The aim is to find which of 12 crystals that contain barium has a formation energy of -1.700 eV/atom, within 0.100 eV/atom. The formation energy is calculated for one candidate at a time, with PBE in Quantum ESPRESSO. The table below lists the volume per atom for each candidate. The values come from earlier calculations.

| candidate | structure | volume per atom (Å³) |
|---|---|---|
| BaTiO3 | P4mm | 13.441 |
| BaSrTi2S6 | P-6m2 | 22.667 |
| BaSrHf2O6 | I-42m | 14.465 |
| Ba3Al3SiGe2H3 | R3 | 21.559 |
| Ba2MgF6 | P-3m1 | 17.267 |
| Ba4BiAs | Cmcm | 42.468 |
| Ba2PbBiO6 | C2/m | 16.743 |
| BaCd2P2 | P-3m1 | 26.117 |
| BaCa2F6 | Immm | 16.075 |
| BaTiO3 | cubic perovskite | 13.061 |
| Ba3VO5 | I4/mcm | 17.954 |
| Ba2YNbO6 | Fm-3m | 15.436 |

Earlier results for crystals that contain barium show that those with a larger volume per atom mostly have a higher formation energy. This guides the choice of candidates.

The first candidate is Ba3VO5. Its formation energy comes out as -2.658 eV/atom. A result that is too low calls for a larger volume per atom. The candidate BaSrTi2S6 has 22.667 Å³. It yields -1.623 eV/atom. This value is within the tolerance. The search thus ends after two runs with this crystal.